Goal of this workflow: among 14 point defects in crystals that contain sulfur, find one whose change in volume per atom is within 0.20 % of 3.55 %. The candidates are calculated one at a time in UPET 0.3.1 at the PET-OMat-S+D3(BJ) level. From earlier calculations, the distance to the site's neighbours of every candidate is already known:

<table>
<tr><th>candidate</th><th>crystal structure</th><th>defect</th><th>mean distance to neighbours (Å)</th></tr>
<tr><td>GeS2</td><td>P4_2/nmc</td><td>Fe-doped, cell of 24 atoms</td><td>2.1083</td></tr>
<tr><td>Mo4SeS7</td><td>P3m1</td><td>Sb-doped, cell of 48 atoms</td><td>2.6435</td></tr>
<tr><td>AlGaIn2Se3S</td><td>P3m1</td><td>Fe-doped, cell of 32 atoms</td><td>2.4116</td></tr>
<tr><td>Mo2TeS3</td><td>P3m1</td><td>As-doped, cell of 24 atoms</td><td>2.5816</td></tr>
<tr><td>Ga2SeS</td><td>P6_3mc</td><td>As-doped, −1.5% biaxial strain in the (0001) plane, cell of 32 atoms</td><td>2.4046</td></tr>
<tr><td>BaS</td><td>I4/mmm</td><td>25% Sb, +1% biaxial strain in the (001) plane</td><td>3.3088</td></tr>
<tr><td>MgAl2Se2S2</td><td>R-3m</td><td>12.5% I, −2.4% biaxial strain in the (0001) plane</td><td>2.7806</td></tr>
<tr><td>PtSnS</td><td>P2_13</td><td>25% I</td><td>2.7226</td></tr>
<tr><td>SnS2</td><td>CdI2 type</td><td>Ga-doped, cell of 27 atoms</td><td>2.5057</td></tr>
<tr><td>HfSnS4</td><td>P3m1</td><td>25% Sb</td><td>2.6233</td></tr>
<tr><td>W2SeS3</td><td>P3m1</td><td>8.33% V</td><td>2.4135</td></tr>
<tr><td>GaS</td><td>P6_3/mmc</td><td>25% Hg</td><td>2.5846</td></tr>
<tr><td>Zn5Te2Se2S</td><td>Imm2</td><td>10% Ga</td><td>2.4887</td></tr>
<tr><td>W3MoSe2S6</td><td>Pm</td><td>P-doped, cell of 24 atoms</td><td>2.4469</td></tr>
</table>

Earlier results for point defects in crystals that contain sulfur show that those with a larger distance to the site's neighbours mostly have a larger change in volume per atom. This guides which candidate to try next.

First up is Fe-doped GeS2. The calculation gives a change in volume per atom of -0.99 %. Below target. Going to a larger distance to the site's neighbours, we calculate HfSnS4 with 25% Sb (2.6233 Å) and get 0.15 %. Since we fell short, the next choice is MgAl2Se2S2 with 12.5% I, with a larger distance to the site's neighbours of 2.7806 Å. Its result is 1.52 %. Too low, so we pick a candidate with a larger distance to the site's neighbours. BaS with 25% Sb has 3.3088 Å and gives 3.44 %. Since the value is within the tolerance, this is the crystal the search was meant to find.